Finding the number of layers at which GaS (P6_3/mmc) reaches a set band gap

Using LDA in GPAW, I search for the number of layers that gives GaS (P6_3/mmc) a band gap of 2.447 eV, with a tolerance of 0.040 eV. I took the structures from an earlier relaxation with PBE+D3(BJ). Only the following settings can be used for a run: 1, 2, 3 and 4 layers.

My first run is at 2 layers and gives 1.959 eV. This is too low. To learn which way to move, I run a second point at 3 layers, which gives 1.730 eV. The last step went the wrong way, so I run at 1 layer, on the other side. It gives 2.441 eV. The value is within the tolerance, which completes the search in three runs.

All runs described so far are summarized below, listed in the order they were made.

<table>
<tr><th>layers</th><th>band gap (eV)</th></tr>
<tr><td>2</td><td>1.959</td></tr>
<tr><td>3</td><td>1.730</td></tr>
<tr><td>1</td><td>2.441</td></tr>
</table>